### Finding a crystal with a set Young's modulus among crystals that contain arsenic

Candidates: 13 crystals that contain arsenic. Target Young's modulus: 85.2 GPa, within 3.0 GPa. Method: SevenNet-l3i5 in SevenNet, one candidate at a time. Earlier calculations supply the formation energy for each candidate. The table below gives them.

| candidate | formation energy (eV/atom) |
|---|---|
| Ru2SiAs (Heusler) | −0.2241 |
| CoNiSbAs (P3m1) | −0.2302 |
| BaPd2AsP (P4mm) | −0.8204 |
| Ga7SbAs2P4 (Cm) | −0.3413 |
| Al3BSb3As (R3m) | −0.0129 |
| BiSb5As6 (Cm) | 0.0416 |
| Zr3As4 (I-43d) | −0.9178 |
| Cd2Ge2Bi2AsP (P1) | 0.0484 |
| Ge3Sn3As8 (R3) | 0.1340 |
| Li2BiAsF12 (P-1) | −2.3130 |
| Al2Ga3AsP4 (Imm2) | −0.4981 |
| LiZnAs (half-Heusler) | −0.5306 |
| GaIn4As5 (R3m) | −0.2426 |

The choice is guided by earlier results for crystals that contain arsenic. There, a higher formation energy usually means a lower Young's modulus. Candidate one is Al3BSb3As. Result: 66.6 GPa. This undershoots. The search turns to Ga7SbAs2P4, whose formation energy is lower at −0.3413 eV/atom. The result is 86.2 GPa. This is the crystal sought. The search ends.